The question addressed here is at which biaxial strain in the (0001) plane the strain normal to the plane of MgCdS2 (R-3m) reaches 1.0 %, within 0.1 %. It is answered by PBE calculations in VASP. The available runs are restricted to -1.5, -0.75, +0.75 and +1.5 %, and no intermediate settings can be computed.

The initial run is made at +1.5 % and yields −1.1 %. The current value is too low. It is known that a crystal that is stretched in a plane usually gets thinner across it. The search therefore moves to −0.75 %, which yields 0.5 %. The straight line through the two most recent results meets the target at roughly −1.45 %. At −1.5 %, the nearest setting that can be used, the calculation gives 1.1 %. With this result inside the tolerance, the search ends.